The question is which share of As replaced by Bi brings the maximum gap near the Fermi level of AlAs (zinc blende) to 1.644 eV, within 0.040 eV. Runs with r2SCAN in the unnamed plane-wave code are used to find it. Only the settings 0, 3.7, 6.25 and 12.5 % are accessible in the calculations.

A first calculation is made at 12.5 %. It yields 1.058 eV. The first run was made at an extreme setting. Its result was too low. This left only the settings on one side as candidates. The next choice was 6.25 %, which gave 1.497 eV. Following a straight line through the two latest results, the target should lie near 4.2 %. The run is made at 3.7 % and yields 1.645 eV. This value is within the tolerance. The search ends after three runs.

The complete set of runs is given below in the order of execution.

```
share replaced (%)  max. gap near the Fermi level (eV)
12.5                                             1.058
6.25                                             1.497
3.7                                              1.645
```